Searching among crystals that contain arsenic for a chosen effective electron mass

Which of 10 crystals that contain arsenic has an effective electron mass of 0.424 mₑ, to within 0.010 mₑ? To find out, the effective electron mass is calculated for one candidate at a time with LAK in VASP 6.6.1. The crystal structures had already been relaxed with PBEsol before these calculations were made.

Previous calculations supply the band gap of all the candidates, gathered in the table below.

```
candidate    structure  band gap (eV)
AlGa2AsP2         P3m1            1.9
Ga3In4AsP6         R3m            1.1
AlGa2In3As6         P1            1.2
In5As3P2          Imm2            1.0
Al6SbAs2P3          C2            1.7
RbYMg4As4         P2/m            1.3
In7AsP6            R3m            1.3
Al2In5As6P        Imm2            1.2
NaLiAsPN4          I-4            4.9
In4As3P            R3m            0.8
```

Previous results for crystals that contain arsenic suggest a useful rule: where the band gap is larger, the effective electron mass is mostly larger too. The search makes use of this.

We start with Al6SbAs2P3, which gives 0.303 mₑ.

The result falls short, pointing to a crystal with a larger band gap. We take AlGa2AsP2, at 1.9 eV, and obtain 0.419 mₑ.

This is the crystal being sought, so the search ends here.